Goal of this search: a minimum direct gap of 3.290 eV for CaZr3Pb2O9 (P4mm), with a tolerance of 0.005 eV. The setting varied is biaxial strain in the (001) plane. Calculations use revTPSS in VASP 6.6.1. Structure relaxation was done separately, with PBEsol. Only a limited set of settings is available. It consists of -1.5, -1, -0.5 and 0 %.

First try: 0 %. This gives 3.221 eV.
At the end of the range, the first run gave a value that is too low. That leaves settings on one side only. Next is -1 %, which gives 3.292 eV.
That is close enough to 3.290 eV. The search stops after two runs.